Exercise: which of 9 point defects in crystals that contain zinc has a maximum gap near the Fermi level of 2.5 eV, within 0.1 eV? The maximum gap near the Fermi level is calculated with r2SCAN+D3(BJ) in the unnamed code, one candidate at a time. Below, distance to the site's neighbours for each candidate, taken from earlier calculations.

```
candidate   crystal structure                                                                 defect  mean distance to neighbours (Å)
Cu2ZnSnS4                 I-4                                             As-doped, cell of 32 atoms                           2.5061
CaZnC2O6                  R-3                                              B-doped, cell of 40 atoms                           1.3595
ZnCu2SiSe4             Pmn2_1                                             Sb-doped, cell of 32 atoms                           2.6447
ZnAg2SiS4                  Pc                                             Se-doped, cell of 32 atoms                           2.5022
ZnCu2GeS4              Pmn2_1                                                                 25% Ga                           2.2940
Zn3CdSe2S2                 Cm  In-doped, +2.4% biaxial strain in the (11-20) plane, cell of 32 atoms                           2.6604
ZnWO4                    P2/c                                             Cd-doped, cell of 24 atoms                           2.2273
ZnGeN2                 Pna2_1                                             Si-doped, cell of 32 atoms                           2.2485
BaZn2O3                  Immm                                                                 25% In                           2.1949
```

Guide: in earlier results for point defects in crystals that contain zinc, the maximum gap near the Fermi level is mostly smaller where the distance to the site's neighbours is larger.

1. The first candidate is ZnCu2GeS4 with 25% Ga, with a maximum gap near the Fermi level of 0.6 eV.
2. Since the value is too low, B-doped CaZnC2O6 follows, its distance to the site's neighbours being smaller at 1.3595 Å. It yields 4.6 eV.
3. Too high, so the next pick has a larger distance to the site's neighbours: BaZn2O3 with 25% In, 2.1949 Å, giving 1.5 eV.

After three runs, the search for 2.5 eV stops without a match. The results and the search rule require a distance to the site's neighbours between 1.3595 Å and 2.1949 Å, and none of the remaining candidates lies in that interval. The nearest value found was 1.5 eV, for BaZn2O3 with 25% In.